The search is for a crystal among 8 crystals that contain strontium whose transverse speed of sound is 4.833 km/s, within 0.050 km/s. Candidates are calculated one at a time with PBE+D3(BJ) in VASP 6.6.1.

The table below lists the volume per atom of each candidate, taken from calculations made earlier.

| candidate | structure | volume per atom (Å³) |
|---|---|---|
| Sr3MgO4 | Pm-3m | 15.68 |
| SrCaH4 | P4/nmm | 14.52 |
| SrMgO2 | P4/mmm | 13.96 |
| SrH2 | fluorite | 16.33 |
| SrO | rock salt | 17.17 |
| SrCaH4 | P4/mmm | 14.53 |
| SrMg3O4 | Pm-3m | 11.90 |
| SrHgPBr | Pmm2 | 29.29 |

Since earlier results for crystals that contain strontium mostly pair a larger volume per atom with a lower transverse speed of sound, the candidates are chosen accordingly.

The first candidate is SrHgPBr, whose transverse speed of sound comes out as 1.505 km/s. Too low a result calls for a smaller volume per atom. The choice falls on SrMgO2, whose volume per atom is 13.96 Å³, and it gives 4.148 km/s. To raise the value, a crystal with a smaller volume per atom is needed. SrMg3O4, with 11.90 Å³, gives 4.805 km/s. This crystal meets the target, and the search ends after three runs.